Which of 9 crystals of the Cu3Au type that contain platinum has a lattice parameter a of 3.92 Å, within 0.01 Å? The lattice parameter a is calculated with PBE in Quantum ESPRESSO 7.5, one candidate at a time.

The table lists the mean atomic mass of each candidate, which is already known:

```
candidate  mean atomic mass (u)
Fe3Pt                     90.65
InPt3                    175.01
CdPt3                    174.41
VPt3                     159.05
TiPt3                    158.28
AgPt3                    173.28
GaPt3                    163.74
AlPt3                    153.06
Pt3Pb                    198.11
```

The choice is guided by earlier results. For crystals of the Cu3Au type that contain platinum, a higher mean atomic mass mostly means a larger lattice parameter a. For the first candidate, GaPt3, the lattice parameter a is 3.94 Å. Since the result is too high, the next choice is TiPt3, with a lower mean atomic mass of 158.28 u. The calculation gives 3.95 Å. Contrary to the rule of thumb, TiPt3 moved the result away from the target. The mean atomic mass does not account for everything. More candidates follow. Since the result is too high, the next choice is AlPt3, with a lower mean atomic mass of 153.06 u. The calculation gives 3.91 Å. This is within the tolerance. The search is complete.